The task is to find which of 11 crystals that contain aluminium has an effective hole mass of 0.13 mₑ, to within 0.03 mₑ. The effective hole mass is calculated for one candidate at a time with vdW-DF-cx in SIESTA. Relaxed structures from r2SCAN served as the starting point for these calculations. The table below lists the band gap of every candidate, as obtained in earlier calculations.

```
candidate,band gap (eV)
Al3SbAs2 (P3m1),0.63
Sc3Al2InN6 (Cm),1.23
ScAlN2 (Cm),0.73
Al2BN3 (P3m1),4.42
Al2GaInSbAs3 (P1),0.45
YAlO3 (Imma),4.32
Al2GaInSbP3 (P1),0.72
Al5AsP4 (Imm2),1.37
LuSc2AlO6 (P-6m2),3.38
AlAu2BiO4 (P-3m1),0.45
AlIn2As2P (Cm),0.69
```

Among crystals that contain aluminium, a larger band gap has generally gone with a larger effective hole mass in earlier results, and the search is steered accordingly.

The first candidate is LuSc2AlO6, with an effective hole mass of 1.15 mₑ. Since the value is too high, the search moves to a smaller band gap and takes Al2GaInSbAs3 (0.45 eV), which yields 0.12 mₑ. The result lies within tolerance of the target of 0.13 mₑ, so the search closes with this crystal.